The band gap of GaAlN2 (Pmn2_1) should come to 3.10 eV, within 0.01 eV. Calculations in VASP with PBEsol show at which pressure this happens. Runs are possible only at 0, 2, 4 and 6 GPa.

Starting at 2 GPa, the calculation returns 2.97 eV.

The result falls short of the target. With one run the direction is unknown, so the next run uses 4 GPa, which gives 3.04 eV.

A straight line through the last two runs reaches the target near 5.7 GPa. The nearest available setting is 6 GPa, which gives 3.10 eV.

The value falls within the tolerance. No further run is needed.

This table collects the runs described above and keeps their original order.

```
pressure (GPa)  band gap (eV)
2                        2.97
4                        3.04
6                        3.10
```